Tuning the minimum direct gap of Ga3In2As5 (Imm2) by biaxial strain in the (001) plane

At which biaxial strain in the (001) plane does the minimum direct gap of Ga3In2As5 (Imm2) reach 0.61 eV, within 0.02 eV? Calculations with G0W0@HSE06 in VASP answer this. The geometries used here were relaxed with r2SCAN first. The settings available for runs are 0, +1, +2 and +3 %, and no others.

First run: at 0 %, the value is 1.01 eV. The first run at an extreme setting gave a value that was too high. This leaves settings on one side only. We therefore try +2 %. The result is 0.75 eV. A straight line through the last two runs reaches the target at about +3.1 %. The nearest available setting is +3 %. It gives 0.60 eV. This falls within the tolerance of the target value, 0.61 eV. The search ends after three runs.